This search varies the pressure for BPO4 (I-4). The target density is 3.12 g/cm³, within 0.03 g/cm³. Each run is a calculation with PBEsol in VASP 6.6.1. Calculations can be done at 0, 4, 8 and 16 GPa and at no other setting.

The first run, at 0 GPa, gives 2.74 g/cm³.

Result so far: too low. From physics, pressure raises the density. The search therefore continues with 4 GPa, which gives 2.93 g/cm³.

A straight line through the last two runs reaches the target at about 8.0 GPa. The nearest available setting is 8 GPa. It gives 3.10 g/cm³.

The target 3.12 g/cm³ is met within the tolerance. The search ends here.